At which biaxial strain in the (10-10) plane does the volume per atom of Si2GeSn3 (P3m1) reach 28.113 Å³, within 0.030 Å³? Calculations with SevenNet-l3i5 in SevenNet answer this question. Calculations can only be run at -1, -0.5, 0, +0.5 and +1 %.

Starting at 0 %, the calculation yields 28.292 Å³.

So far the value is too high. Since stretching a crystal usually gives it more volume, the next setting lies on the side that corrects this, and −1 % gives 27.967 Å³.

From a linear estimate through the last two runs, the target lies at about −0.55 %. The closest setting, −0.5 %, gives 28.126 Å³.

That is close enough to 28.113 Å³, so the search stops after three runs.

The table below gives every run in the order of execution.

```
strain (%)  volume per atom (Å³)
0                         28.292
−1                        27.967
−0.5                      28.126
```